How to screen crystals of space group R-3 for a target density

Here we look for a crystal with a density of 3.9 g/cm³, within 0.2 g/cm³, among 15 crystals of space group R-3. One candidate at a time is calculated with PET-OMat-S using UPET 0.3.1.

As a starting point, the known mean atomic mass of every candidate is listed in the table below.

| candidate | mean atomic mass (u) |
|---|---|
| Cr2S3 | 40.03 |
| CaSnB2O6 | 27.64 |
| Li8ZrO6 | 16.18 |
| ZnSnO3 | 46.42 |
| CuSnF6 | 37.03 |
| Li3CoF6 | 19.37 |
| ScInF6 | 34.22 |
| Ni5AuSn6 | 100.22 |
| TiMnO3 | 30.16 |
| La2AlNiO6 | 45.95 |
| Ba2LaIrO6 | 70.18 |
| TiFeBi2O6 | 61.77 |
| MnNiO3 | 32.33 |
| La2MgSiO6 | 42.62 |
| MgSiSe3 | 57.86 |

Among crystals of space group R-3, those with a higher mean atomic mass have mostly shown a higher density in earlier results. That rule guides the choice here.

Starting with MgSiSe3, the calculation yields 4.4 g/cm³.

That is too high, so next is a crystal with a lower mean atomic mass: ZnSnO3, at 46.42 u. It gives 6.5 g/cm³.

Here ZnSnO3 breaks the rule of thumb, since its result lies further from the target. This shows that mean atomic mass is not everything, so we keep searching. Because the result is too high, we choose Li8ZrO6, whose mean atomic mass of 16.18 u is lower. Its result is 3.0 g/cm³.

Next, we draw a straight line through the last two results. It meets the target near a mean atomic mass of 23.96 u, so we take CaSnB2O6, the closest remaining candidate at 27.64 u, and get 4.0 g/cm³.

This is the crystal we were looking for, so the search is finished.